LiAlO2 (R3m): setting the lattice parameter a by share of Al replaced by Ga

Calculations in the unnamed plane-wave code with PBEsol are used here. They should find the share of Al replaced by Ga at which LiAlO2 (R3m) reaches a lattice parameter a of 3.101 Å, within 0.004 Å. Each run must use one of the listed settings. These are 0, 33.3, 66.7 and 100 %.

First try: 33.3 %. This gives 3.043 Å.

That is too low. One run does not show which way to go. So a second run follows at 66.7 %. It gives 3.071 Å.

Still short of the target. Going further, to 100 %, gives 3.101 Å.

It meets the tolerance. In total the search took three runs.